Pressure as a means of setting the mean nearest-neighbour distance of Hf3BC2 (I4/mmm)

The aim here is to find the pressure for which Hf3BC2 (I4/mmm) has a mean nearest-neighbour distance of 2.2721 Å, within 0.0020 Å, using PBE calculations in VASP. Runs are limited to 0, 4, 8, 12 and 16 GPa, and no intermediate settings are available.

At 0 GPa, the starting point, the result is 2.3032 Å. So far the value is too high. It is known that pressure usually brings the atoms closer together. The search therefore moves to 4 GPa, which gives 2.2921 Å.

The last two results define a straight line that meets the target at about 11.2 GPa. At 12 GPa, the nearest setting available, the value is 2.2715 Å. With this, the target of 2.2721 Å is met within the tolerance, and the search stops here.